## Search for a target effective hole mass among crystals that contain magnesium

Which of 8 crystals that contain magnesium has an effective hole mass of 1.414 mₑ, within 0.100 mₑ? The effective hole mass is calculated for one candidate at a time with AM05 in VASP 6.6.1. Structural relaxation preceded the calculations and was done with PBE. For each candidate, the band gap from earlier calculations is as follows.

| candidate | band gap (eV) |
|---|---|
| Mg3ZnCd2O6 (C2/m) | 1.4 |
| Mg6SeS5 (P3m1) | 2.7 |
| MgZnSiGeO6 (R3) | 3.4 |
| Ba2MgBr6 (P-3m1) | 2.7 |
| MgZnGe2O6 (R3) | 2.8 |
| Ba2MgF6 (P-3m1) | 5.2 |
| MgZn3Cd2O6 (C2) | 0.6 |
| Ba2MgCl6 (P-3m1) | 3.7 |

Candidates are selected according to a trend among crystals that contain magnesium: earlier results show that a larger band gap mostly goes with a larger effective hole mass. Starting with Ba2MgBr6, the result is 3.594 mₑ. Too high, so the search turns to a smaller band gap, choosing Mg3ZnCd2O6 (1.4 eV), which gives 1.473 mₑ. This crystal meets the criterion, and the search concludes after two runs.